Using MACE-MPA-0 in MACE, we look for the biaxial strain in the (11-20) plane that gives TaSiGe (P3_212) a mean nearest-neighbour distance of 2.68 Å, within 0.01 Å. We are restricted to the settings -1, 0, +1 and +2 %, since these are the only ones for which calculations can be run.

The first run, at +1 %, gives 2.66 Å. It helps here to recall that stretching a crystal usually moves its atoms apart. The value obtained so far is too low, so the next run uses +2 %, on the side this indicates, and yields 2.68 Å. With this result inside the tolerance, the search is complete. It took two runs.